### Mg3AsP (Cmme): adjusting strain along [001] under uniaxial stress to reach a set transverse strain

At what strain along [001] under uniaxial stress does Mg3AsP (Cmme) have a transverse strain of -0.52 %, within 0.06 %? PET-OMAD-S+D3(BJ) runs in UPET are used to find out. Runs are possible only at -2.4, -1.2, +1.2 and +2.4 %.

A first calculation at +1.2 % returns -0.28 %. Current value: too high. It is known that a crystal that is stretched in one direction usually shrinks across it. Accordingly, +2.4 % comes next and gives -0.54 %. This lies within the tolerance. Done in two runs. Interpolation between the runs puts exactly -0.52 % at roughly +2.31 %.